To find the pressure at which the effective electron mass of BaLiLaTeO6 (F-43m) comes to 1.032 mₑ, give or take 0.010 mₑ, I did a series of PBEsol runs in the unnamed plane-wave code. Runs are possible at 0, 4, 8 and 16 GPa and at no other settings.

At 4 GPa the result is 1.066 mₑ. Since the result is too high and I could not yet tell which way to move, I tried 16 GPa: 1.262 mₑ. That step went the wrong way, so I tried 0 GPa, on the other side. It gives 1.033 mₑ. This lies within the tolerance, which ends the search after three runs.